The question is which thickness of a film with (11-20) faces brings the work function of TaNbN2 (P-6m2) to 4.00 eV, within 0.01 eV. Calculations with PBE in VASP answer it. Runs are available only at 4.4, 5.9, 7.4 and 8.9 Å.

The first run, at 8.9 Å, gives 4.27 eV. Run one sat at the edge of the available settings and came out too high. With one side left to search, 5.9 Å is next. Result: 4.20 eV. Right direction, too short a step. The next run, at 4.4 Å, gives 4.00 eV. This meets the target of 4.00 eV within tolerance, so no further runs are needed.